# Finding the strain along [100] under uniaxial stress that gives SnSiO4 (P2_1/c) a target volume per atom

Target: a volume per atom of 9.87 Å³ for SnSiO4 (P2_1/c), within 0.01 Å³. The setting varied is strain along [100] under uniaxial stress, and each run is carried out with PET-OMAD-S in UPET. Calculations can be carried out only at -1, 0, +1 and +2 %, so any answer is restricted to these settings.

We start at 0 %, which gives 9.82 Å³. At this point the result is too low. It is known that stretching a crystal usually gives it more volume, so the search moves to +2 %, obtaining 9.91 Å³. A linear estimate from the last two results puts the target at roughly +1.1 %, so the next run is at +1 %. It gives 9.87 Å³. As this falls within the tolerance, the search is complete after three runs.